**The minimum direct gap of crystals that contain silicon and the choice of a crystal**

The task is to find which of 13 crystals that contain silicon has a minimum direct gap of 5.95 eV, within 0.20 eV. The minimum direct gap is calculated with RPBE in VASP, one candidate at a time. A word on the structures: they were relaxed with PBEsol before the calculations reported here. For every candidate the mean atomic mass is already known, and the table below lists it.

| candidate | mean atomic mass (u) |
|---|---|
| SiCO4 (P2) | 17.3 |
| SiSnSe4 (C2) | 77.1 |
| SiGeO4 (P2_1) | 27.5 |
| Ca2SiO4 (P2_1/c) | 24.6 |
| Si2Sb2O7 (Fd-3m) | 37.4 |
| Si3Ge (R3m) | 39.2 |
| ZnSiAs2 (I-42d) | 60.8 |
| Si3N4 (P6_3/m) | 20.0 |
| WSiO5 (Pm) | 41.7 |
| SiGe (Cm) | 50.4 |
| TiSiGeSnO8 (Imm2) | 32.9 |
| Al2SiO5 (P-1) | 20.3 |
| WSiO4 (I4_1md) | 46.0 |

Within crystals that contain silicon, earlier results show a higher mean atomic mass mostly paired with a smaller minimum direct gap, and this is what guides the choice here.

We begin with SiCO4 and obtain 6.76 eV. Since the value is too high, the next candidate is Ca2SiO4, with a higher mean atomic mass of 24.6 u. Its result is 5.16 eV. A straight line through the last two points meets the target at a mean atomic mass of about 21.0 u. The nearest candidate left, Al2SiO5 with 20.3 u, gives 5.90 eV. This crystal satisfies the search, which ends here after three runs.